For FeO (rock salt), the share of Fe replaced by Ni is sought at which the volume per atom equals 9.49 Å³ to within 0.05 Å³. Each run uses PBE in VASP 6.6.1. Calculations are available only at 0, 25, 50, 75 and 100 %.

A first calculation at 0 % gives 10.00 Å³.

The value from the first run, at the end of the range, is too high. The search therefore continues on the one remaining side with 50 %, which yields 9.77 Å³.

Moving further in the same direction, to 75 %, gives 9.61 Å³.

From a linear estimate through the last two points, the target lies at about 94 %. The run at the nearest available setting, 100 %, gives 9.35 Å³.

The results for 75 % and 100 %, two neighbouring settings, lie on either side of 9.49 Å³ and both miss the tolerance. The best available setting is 75 %, giving 9.61 Å³. By linear interpolation, the target corresponds to approximately 87 %.